**Searching among crystals with the zinc-blende structure for a given mean nearest-neighbour distance**

The aim is to identify, among 13 crystals with the zinc-blende structure, one with a mean nearest-neighbour distance of 2.5872 Å within 0.0300 Å, and to this end the candidates are calculated one at a time with revTPSS in VASP.

The table below lists the candidates together with their mean atomic mass, which is already known.

| candidate | mean atomic mass (u) |
|---|---|
| BeS | 20.5 |
| CdSe | 95.7 |
| SiC | 20.0 |
| AlP | 29.0 |
| CuI | 95.2 |
| MgSe | 51.6 |
| BeSe | 44.0 |
| PtGe | 133.9 |
| GaSb | 95.7 |
| HfC | 95.3 |
| CuCl | 49.5 |
| ZnO | 40.7 |
| PtSi | 111.6 |

Earlier results for crystals with the zinc-blende structure show that those with a higher mean atomic mass mostly have a larger mean nearest-neighbour distance, and this trend guides the choice of candidates. The search begins with BeS, whose mean nearest-neighbour distance comes out as 2.1111 Å. Because the value is below the target, CuI is tried next, since its mean atomic mass of 95.2 u is higher. It returns 2.5947 Å. It follows that this is the crystal being looked for, found after two runs.